Let's find which biaxial strain in the (0001) plane brings the volume per atom of CaMg2N2 (P-3m1) to 12.59 Å³, within 0.02 Å³. The calculations use PBEsol in ABINIT. The set of possible runs is limited to -2.4, -1.6, -0.8 and 0 %.

Our first setting is 0 %, and it gives 13.01 Å³. The current value is too high. It is known that stretching a crystal usually gives it more volume. Following that, the next setting is -1.6 %, with a result of 12.73 Å³. A linear estimate from the last two points puts the target near -2.40 %. So we go to -2.4 %, the closest available setting, and get 12.60 Å³. That is within the tolerance, so the search ends here, after three runs.